This search determined the thickness of a film with (110) faces at which the electron affinity of GaP (zinc blende) equalled 5.107 eV within 0.040 eV, using PBEsol in the unnamed plane-wave code. Only the settings 5.8, 9.6, 13.5 and 17.3 Å were open to calculation.

A first calculation at 17.3 Å yielded 4.343 eV. At the outermost setting, the first run had returned a value below the target. The search continued on the one remaining side with 13.5 Å, which gave 4.461 eV. The direction was right but the step too short, and a run further on, at 9.6 Å, followed, giving 4.466 eV. The last step had gone the right way but not far enough, so the next run was made further on, at 5.8 Å. It gave 5.098 eV. The result lay within the tolerance around the target of 5.107 eV, so no further run was made.